# Target volume per atom search in crystals of space group P6/mmm

Among 12 crystals of space group P6/mmm, we look for a volume per atom of 7.81 Å³, to within 0.60 Å³, running BLYP in VASP for one candidate after another.

Already known for every candidate is its mean atomic mass, given here.

| candidate | mean atomic mass (u) |
|---|---|
| CeRh3B2 | 78.4 |
| Ga | 69.7 |
| ZrB2 | 37.6 |
| Zr | 91.2 |
| Co | 58.9 |
| Sn | 118.7 |
| Be | 9.0 |
| Mn | 54.9 |
| TiB2 | 23.2 |
| Ta | 180.9 |
| Se | 79.0 |
| HfB2 | 66.7 |

The choice is guided by earlier results for crystals of space group P6/mmm: where the mean atomic mass is higher, the volume per atom is mostly larger too.

Starting with Se gives 23.14 Å³. Above target, so the search moves to a lower mean atomic mass: Be at 9.0 u gives 8.11 Å³. With a result matching 7.81 Å³, this crystal is the one looked for. It took two runs.